This section determines, by PBEsol calculations in VASP, the pressure for which the mean nearest-neighbour distance of Lu2TlAg (Heusler) is 3.04 Å, within 0.01 Å. No settings other than 0, 1.5, 3, 4.5 and 6 GPa are accessible to calculation.

Starting at 0 GPa, the calculation gives 3.11 Å. At this stage the result was too high. It is known that pressure usually brings the atoms closer together. Accordingly, the search moved to 3 GPa, where the calculated value was 3.07 Å.

The change was in the right direction but insufficient. Continuing to 6 GPa gives 3.04 Å. As this is within the tolerance of the target value, no further runs were made. The search required three runs.